Finding the strain along [0001] under uniaxial stress at which Zn2SeS (P3m1) reaches a target volume per atom

The aim is to find the strain along [0001] under uniaxial stress at which Zn2SeS (P3m1) has a volume per atom of 21.362 Å³, within 0.008 Å³. Each run is a Stillinger-Weber calculation in LAMMPS 22 Jul 2025. Runs are possible at -2.25, -1.5, -0.75 and 0 % only.

The search begins at −2.25 %, which gives 21.257 Å³. Value too low. The correction follows from the fact that stretching a crystal usually gives it more volume, so −1.5 % is run next and gives 21.313 Å³. From the last two runs, a linear estimate gives roughly −0.84 %. The closest setting that can be used is −0.75 %. It yields 21.366 Å³. That meets the target of 21.362 Å³. Search complete.